**Finding the pressure at which LaClO (P4/nmm) reaches a target lattice parameter c**

For LaClO (P4/nmm), the aim is to find the pressure at which the lattice parameter c comes to 6.6905 Å, within 0.0060 Å, using PBEsol+D3 calculations in SIESTA. Only the settings 0, 1.5, 3 and 4.5 GPa were available for the runs.

The first run, at 0 GPa, gives 6.8192 Å. It is known that pressure usually shortens the lattice parameters. With the present value too high, the next run therefore uses 1.5 GPa, which yields 6.7693 Å.

Drawing a straight line through the last two results puts the target at about 3.9 GPa, so the next run is at 4.5 GPa, the nearest setting available. It gives 6.6908 Å. With this value inside the tolerance, the search is complete after three runs.

The table below lists all runs described above, in the order in which they were carried out.

| pressure (GPa) | c (Å) |
|---|---|
| 0 | 6.8192 |
| 1.5 | 6.7693 |
| 4.5 | 6.6908 |